Sought is the pressure at which K2TeOF4 (Cmcm) has a minimum direct gap of 6.5 eV, within 0.1 eV. Calculations with HSE06@PBE in GPAW 26.7.0 are used. Prior to these calculations, the structures had been relaxed with r2SCAN. Only 0, 5, 10 and 20 GPa are supported as settings for new runs.

The calculation at 0 GPa yields 6.7 eV.

A result above the target was obtained at the very first setting, which lay at one end of the range. Only one direction was therefore left open, and 5 GPa was run next, giving 6.5 eV.

With this, 6.5 eV is matched within the tolerance after two runs, and the search is closed.